Calculations with PBEsol in Quantum ESPRESSO determine which strain along [0001] under uniaxial stress brings the mean nearest-neighbour distance of Al4C3 (R-3m) to 1.969 Å, within 0.001 Å. For this search, runs are limited to 0, +0.75, +1.5 and +2.25 %.

The first run, at 0 %, gives 1.967 Å. +1.5 % is chosen next because the value so far is too low and stretching a crystal usually moves its atoms apart. It gives 1.978 Å.

With the target bracketed by 0 % and +1.5 %, the setting +0.75 % is tried next and gives 1.973 Å. Between 0 % and +0.75 % there is no further setting, and the target of 1.969 Å lies between their two results. Neither result is within the tolerance. The best available result is 1.967 Å for 0 %. A straight line through both results crosses 1.969 Å at about +0.25 %.